Goal: a bulk modulus of 82.1 GPa for Ge (diamond), within 1.0 GPa, by choice of share of Ge replaced by Si. The runs are done with PBEsol in GPAW. The choice of settings is limited to 0, 37.5, 50, 87.5 and 100 %.

Starting at 87.5 % gives 90.8 GPa.

Since the value is too high and the direction is unknown, we try 37.5 %. This gives 78.4 GPa.

The last two runs define a line that meets the target near 52 %. Running at 50 %, the nearest setting, gives 81.6 GPa.

This meets the target of 82.1 GPa within the tolerance, and the search stops.